The question is which of 10 crystals of three elements has a bulk modulus of 161.42 GPa, within 9.00 GPa. To answer it, the bulk modulus is calculated with PBEsol in the unnamed plane-wave code, one candidate after the other. For each candidate, the volume per atom is already available from earlier calculations.

| candidate | structure | volume per atom (Å³) |
|---|---|---|
| LaPt2Si2 | I4/mmm | 17.9 |
| ZnCd2O3 | Cmc2_1 | 14.5 |
| Pb2SeS | P4/nmm | 27.1 |
| LiInSe2 | I4_1/amd | 21.5 |
| Al4CuMo | I4/mmm | 17.3 |
| Ti4C3N | Pm-3m | 9.7 |
| VMoN2 | P-6m2 | 9.1 |
| ScGa3C3 | P6_3/mmc | 11.9 |
| TiSiO4 | F-43m | 20.5 |
| Zn6Se5S | P31m | 21.8 |

For crystals of three elements, earlier results suggest that the volume per atom and the bulk modulus tend to move in opposite directions. Candidates with a larger volume per atom are therefore expected to have a lower bulk modulus.

1. We start with Pb2SeS, which gives 56.21 GPa.
2. The result lies below the target. The next candidate therefore has a smaller volume per atom: LiInSe2, at 21.5 Å³, which gives 43.92 GPa.
3. The rule of thumb did not hold for LiInSe2, whose result lies further from the target. The volume per atom alone does not decide the outcome, and the search continues. Since the value is too low, we turn to Al4CuMo, with a smaller volume per atom of 17.3 Å³. The result is 111.31 GPa.
4. A linear estimate based on the last two results points to a volume per atom of about 14.2 Å³, and ZnCd2O3, the nearest remaining candidate at 14.5 Å³, yields 116.40 GPa.
5. The value falls short of the target, so the next choice is ScGa3C3, whose volume per atom is smaller at 11.9 Å³. Its result is 164.54 GPa.

This crystal is the one that was looked for, and the search ends here.